# HfSeS (single layer): biaxial strain in its plane needed for a given electron affinity

At which biaxial strain in its plane does HfSeS (single layer) have an electron affinity of 5.065 eV? Tolerance 0.004 eV. Runs use r2SCAN in GPAW. Settings are limited to 0, +0.8, +1.6 and +2.4 %. Other values cannot be run.

Initial setting +1.6 %. Got 5.038 eV.

Too low. One run does not show which way to go. Second run at 0 %: 5.093 eV.

By a straight line through the last two points, the target lies at about +0.81 %. The run at +0.8 %, the closest setting available, gives 5.065 eV.

The result is within the tolerance. The search is finished after three runs.